This search covers 15 sheets that contain sulfur. The goal is an electron affinity of 5.544 eV within 0.080 eV, and candidates are calculated one after another using LDA in VASP. Keep in mind that the geometries come from an earlier relaxation with PBEsol.

Previous calculations provide the band gap for every candidate:

```
candidate    band gap (eV)
TaRhS4                0.32
TaNbSe2S2I4           1.32
ZrSnS4                0.15
Zr3HfSe6S2            0.32
Sn2SeS3               0.83
GeSn2Se4S2            0.43
Ge3Sn3Se8S4           0.26
PtSnS4                1.14
NbReS4                1.42
WSeS                  1.70
In2S3                 1.63
NbRhS4                0.19
BiSbS3                0.64
ZrHf2SnS8             0.81
Hf2TiSnS8             0.43
```

Among sheets that contain sulfur, a larger band gap has mostly gone with a smaller electron affinity in earlier results, and this guides which candidate to try next.

We start with Hf2TiSnS8. It gives 6.011 eV.

That is above the target, so the next candidate should have a larger band gap: Sn2SeS3, whose band gap is 0.83 eV. It gives 5.512 eV.

This is close enough to the target, and the search among the candidates ends here after two runs.